# Search over pressure for a chosen maximum zone-centre phonon frequency without LO shift in Sc (hcp)

For Sc (hcp), the pressure giving a maximum zone-centre phonon frequency without LO shift of 241 cm⁻¹ within 1 cm⁻¹ is sought by calculation (MACE-MPA-0, MACE). Available settings for the runs: 0, 1.5, 3 and 6 GPa. No other values can be run.

First run at 0 GPa: 224 cm⁻¹. The starting setting was the end of the available range, and its value was too low. The search can move in one direction only. Next: 3 GPa, giving 241 cm⁻¹. That meets the target 241 cm⁻¹ within tolerance. Search stopped after two runs.